Screening films with (010) faces that contain phosphorus for a given ionisation energy

Which of 15 films with (010) faces that contain phosphorus has an ionisation energy of 4.6 eV, within 0.1 eV? We calculate the ionisation energy for one candidate at a time with PBEsol in VASP.

The table below summarizes what earlier calculations give for the band gap of each candidate.

```
candidate        crystal structure    film  band gap (eV)
Al5InP6(010)                    Cm  11.7 Å          1.147
Al2PN(010)                      Cm   5.2 Å          1.657
Al3Ga2AsP4(010)                 Cm   7.8 Å          1.169
Al5As3P2(010)                   Cm   7.9 Å          1.139
AlGa4As4P(010)                  Cm   4.0 Å          1.625
Al3Ga2P4N(010)                  Cm   3.7 Å          2.283
Al2InAsP2(010)                Imm2  12.0 Å          0.736
AlIn4Sb2P3(010)                 Cm   8.5 Å          1.061
AlGa2In2P5(010)               Imm2   4.0 Å          1.602
AlGa3As3P(010)                  Cm   9.9 Å          0.714
In3SbP2(010)                  Imm2  19.4 Å          0.337
GaIn4As4P(010)                Imm2   4.2 Å          0.887
Ga4InAs2P3(010)                 Cm   7.9 Å          1.046
Sr3P4(010)                    Fdd2   8.6 Å          1.003
Ga2InAsP2(010)                Imm2   8.0 Å          0.788
```

Earlier work on films with (010) faces that contain phosphorus suggests a helpful rule for them: where the band gap is larger, the ionisation energy is mostly higher as well. This guides the choice.

Our first calculation, for AlIn4Sb2P3(010), yields 5.0 eV. The last result is too high, which points to a crystal with a smaller band gap. For Al2InAsP2(010), with 0.736 eV, we get 5.2 eV. Contrary to expectation, Al2InAsP2(010) takes us further from the target. The band gap is evidently not the whole story, and the search continues. Since the result is above the target, the next candidate should have a smaller band gap. We pick In3SbP2(010) (0.337 eV), which gives 4.6 eV. This crystal fits the target of 4.6 eV, which ends the search.